# Finding the biaxial strain in the (100) plane that gives SiGe2Sn3N8 (Pm) a chosen density

At which biaxial strain in the (100) plane does the density of SiGe2Sn3N8 (Pm) come to 5.22 g/cm³, within 0.01 g/cm³? This is answered with PBE in VASP. Runs are available only at -1.5, -0.75, 0, +0.75 and +1.5 %.

At 0 %, the first run gives 5.26 g/cm³. The result so far is too high. Since stretching a crystal usually lowers its density, the next setting is +1.5 %. It gives 5.18 g/cm³.

By a linear estimate from the last two runs, the target lies at about +0.75 %. The next run is at +0.75 %, the closest setting. It gives 5.22 g/cm³. This result, 5.22 g/cm³ at +0.75 %, meets the target of 5.22 g/cm³. The search needed three runs.